GaInSbAs (R3m): reaching a target volume per atom by varying the strain along [0001] under uniaxial stress

Using VASP 6.6.1 with LDA, we search for the strain along [0001] under uniaxial stress at which the volume per atom of GaInSbAs (R3m) equals 28.4 Å³ to within 0.1 Å³. For this question, results are available only for 0, +1.5, +3 and +4.5 %.

Our starting point is 0 %. There the result is 27.6 Å³. We know that stretching a crystal usually gives it more volume. With the current value too low, this points to +3 % as the next setting, and the run there gives 28.1 Å³. If we draw a straight line through the last two results, it meets the target near +4.8 %. We therefore run at +4.5 %, the closest available setting, and obtain 28.4 Å³. The result is within the tolerance of the target value, so no further runs are needed. In total the search took three runs.